### Crystals of four elements: screening by formation energy

Search among 12 crystals of four elements for a formation energy of -0.67 eV/atom, tolerance 0.04 eV/atom. Each candidate run separately with PBEsol in the unnamed plane-wave code.

Volume per atom of the candidates, from earlier calculations:

```
candidate,structure,volume per atom (Å³)
Zr2TaMoSi4,Pmm2,16.435
ZnCu2SiSe4,I-4,20.729
GaAuPdSb,P3m1,19.457
CaZr2PbS6,Pmm2,24.958
TiAlMoC,P-3m1,13.282
Al4GaAs4P,R3m,22.297
Ti2VWO8,Cm,12.054
ZrTaW2Si8,C222,14.295
LiCoIrSi,R-3m,10.975
Ni5Pt2IrSi8,Pm,12.898
Pb5Te2Se2S,R3m,29.713
Zr2Ta3NbN6,P-6m2,10.819
```

For crystals of four elements, a larger volume per atom mostly goes with a higher formation energy. That is from earlier results. We use it to pick the next candidate. Began with Zr2Ta3NbN6, which gives -1.46 eV/atom. Too low a result points to a larger volume per atom, and Zr2TaMoSi4, at 16.435 Å³, is calculated next, yielding -0.45 eV/atom. Linear estimate: volume per atom near 15.212 Å³. Nearest remaining candidate is ZrTaW2Si8, at 14.295 Å³. Got -0.45 eV/atom. The value is too high. With a smaller volume per atom of 12.054 Å³, Ti2VWO8 is next and gives -2.62 eV/atom. Linear estimate for volume per atom: 14.068 Å³. TiAlMoC is closest among those left, with 13.282 Å³. Value -0.52 eV/atom. From the last two results, a straight line points to a volume per atom of about 13.194 Å³. Ran Ni5Pt2IrSi8 (12.898 Å³): -0.65 eV/atom. This is the one. We stop here.